Among 11 tellurium-doped crystals that contain oxygen, I looked for one with a maximum gap near the Fermi level of 1.484 eV, within 0.100 eV, calculating one at a time with HSE06 in the unnamed plane-wave code. Earlier calculations already give the distance to the site's neighbours of every candidate, listed below.

\begin{tabular}{lrrr}
\hline
candidate & crystal structure & defect & mean distance to neighbours (Å) \\
\hline
WO3 & P6/mmm & Te-doped, cell of 24 atoms & 1.90 \\
In2O3 & R-3c & Te-doped, cell of 40 atoms & 2.18 \\
SnO2 & Pa-3 & Te-doped, cell of 24 atoms & 2.16 \\
SiO2 & I-42d & Te-doped, cell of 24 atoms & 1.95 \\
HfO2 & P4\_2/nmc & Te-doped, cell of 48 atoms & 2.15 \\
PbTiO3 & P4mm & Te-doped, cell of 40 atoms & 2.06 \\
ZnO & wurtzite & Te-doped, cell of 36 atoms & 2.32 \\
MgO2 & Pa-3 & Te-doped, cell of 48 atoms & 2.40 \\
Bi2SeO2 & I4/mmm & Te-doped, cell of 25 atoms & 3.58 \\
GeO2 & Pbcn & Te-doped, cell of 24 atoms & 2.10 \\
Cd5S4O & I-4m2 & Te-doped, cell of 30 atoms & 2.76 \\
\hline
\end{tabular}

Earlier results for tellurium-doped crystals that contain oxygen show that those with a larger distance to the site's neighbours mostly have a smaller maximum gap near the Fermi level, so I used that to guide the choice.

1. First up was Te-doped MgO2, with a result of 1.928 eV.
2. To bring the value down, I chose Te-doped Cd5S4O, with a larger distance to the site's neighbours of 2.76 Å, and it gave 1.519 eV.

Since this is within the tolerance, this crystal is the answer, found after two runs.